At which biaxial strain in the (010) plane does the density of Zr2HfTa3N6 (Pmm2) come to 12.051 g/cm³, within 0.020 g/cm³? Calculations with PBE in the unnamed plane-wave code answer this. Runs are available only at the following settings: -1, -0.5, 0, +0.5 and +1 %.

Starting at +1 %, the calculation gives 11.856 g/cm³. The value so far is too low. Since stretching a crystal usually lowers its density, the next setting to try is +0.5 %, and it gives 11.946 g/cm³. Drawing a straight line through the last two results puts the target near -0.08 %. The closest setting on offer is 0 %, and it gives 12.040 g/cm³. This is close enough to 12.051 g/cm³, so no further runs are needed.